A crystal among crystals of space group P6_3/mmc that contain oxygen with the target effective electron mass

To find which of 11 crystals of space group P6_3/mmc that contain oxygen has an effective electron mass within 0.02 mₑ of 0.40 mₑ, I calculated the candidates in turn with PBE, using VASP.

Earlier calculations give the band gap for each candidate, as follows:

| candidate | band gap (eV) |
|---|---|
| Zn2In2O5 | 0.719 |
| Zn2Ga2O5 | 1.005 |
| YCuO2 | 2.644 |
| Ba3CaNb2O9 | 3.222 |
| Cs3ClO | 1.741 |
| AlInO3 | 2.138 |
| Zn2Al2O5 | 1.994 |
| SnO2 | 1.379 |
| Na2CO3 | 3.186 |
| Mg2In2O5 | 1.411 |
| K2CO3 | 3.301 |

Earlier results for crystals of space group P6_3/mmc that contain oxygen show that those with a larger band gap mostly have a larger effective electron mass, so I used that to guide my choice. I began with Zn2In2O5 and found an effective electron mass of 0.13 mₑ. Too low. Next I took Mg2In2O5, whose band gap is larger (1.411 eV), and got 0.24 mₑ. A linear estimate from the two latest results gives a band gap near 2.418 eV. I picked YCuO2, whose band gap of 2.644 eV is closest, and found 0.73 mₑ. A straight line through the last two results puts the target at a band gap of about 1.814 eV. Of the crystals left, Cs3ClO comes nearest (1.741 eV), and it gave 0.40 mₑ. So this is the crystal I was looking for, and I stopped after four runs.